# Step by step: choosing the biaxial strain in the (001) plane for a wanted in-plane stress in Ni5Pd3 (Pm)

The task was to find the biaxial strain in the (001) plane that brought the in-plane stress of Ni5Pd3 (Pm) to -9.55 GPa, within 0.80 GPa. Each run was a PBEsol calculation done in the unnamed code. We restricted ourselves to -2.4, -1.2, +1.2 and +2.4 %, because no calculations could be carried out at any other setting.

At +1.2 %, the first calculation gave 3.67 GPa. At this point the value was too high. We knew that more stretching needs more tensile stress, so we chose -2.4 % as the next setting, on the side that this pointed to. It gave -9.96 GPa. This was within the tolerance, so the search stopped here.